The question was which of 11 crystals that contain tellurium comes to a minimum direct gap of 1.927 eV, within 0.070 eV. I calculated the minimum direct gap one candidate at a time with HSE06@PBE in GPAW 26.7.0. The crystal structures themselves had been relaxed beforehand with PBE+D3(BJ). Below is a table of the candidates with their mean atomic mass, known in advance.

| candidate | mean atomic mass (u) |
|---|---|
| CaAsTe3 (R-3) | 99.56 |
| Bi2Sb2Te2Se3S (Pm) | 118.57 |
| Sb3AsTe4Se2 (Pm) | 110.85 |
| Ga2Te2ICl (P2/m) | 92.83 |
| MgTe (rock salt) | 75.95 |
| W2Mo2Te3Se5 (P3m1) | 111.44 |
| W2TeSe3 (C2/m) | 122.03 |
| WTeSe (Pnma) | 130.14 |
| WMoTe2S2 (P3m1) | 99.85 |
| ZnHg2Te3 (C2) | 141.56 |
| GaInTe2 (R3m) | 109.94 |

Since earlier results for crystals that contain tellurium show that a higher mean atomic mass mostly comes with a smaller minimum direct gap, I let this guide the choice.

To begin with I took Ga2Te2ICl, which gave 2.391 eV.

Being too high, the result pointed to a crystal with a higher mean atomic mass. That was WMoTe2S2, at 99.85 u, with a result of 1.916 eV.

This is therefore the crystal the search was meant to find, reached after two runs.